# Tuning the mean nearest-neighbour distance of ZrHfN2 (P-6m2) by thickness of a film with (11-20) faces

The question is which thickness of a film with (11-20) faces gives ZrHfN2 (P-6m2) a mean nearest-neighbour distance of 2.1686 Å, within 0.0040 Å. It was answered by calculations with PBEsol in Quantum ESPRESSO. Calculations are available only at the following settings: 4.7, 6.3, 7.9 and 9.4 Å.

At 6.3 Å, the starting point, the result is 2.1261 Å. That is too low, and one run alone does not show which way to move, so a second run was made at 4.7 Å. It gives 2.0984 Å. That step took the value the wrong way. A run on the other side, at 7.9 Å, yields 2.1553 Å. The last step went the right way but not far enough, so the next run is at 9.4 Å, further on. It gives 2.1705 Å. That is close enough to the target of 2.1686 Å, and the search ends.